At which biaxial strain in the (001) plane does the in-plane stress of YIn4N5 (I4/m) reach −2.58 GPa, within 0.50 GPa? Calculations with PBEsol in VASP should answer this. The available settings are -1.5, -0.75, +0.75 and +1.5 %, and no others.

At +0.75 %, the result is 2.29 GPa. We are too high at the moment. Since more stretching needs more tensile stress, −0.75 % is the sensible next step. It comes out at −2.54 GPa. Good enough. The search is finished.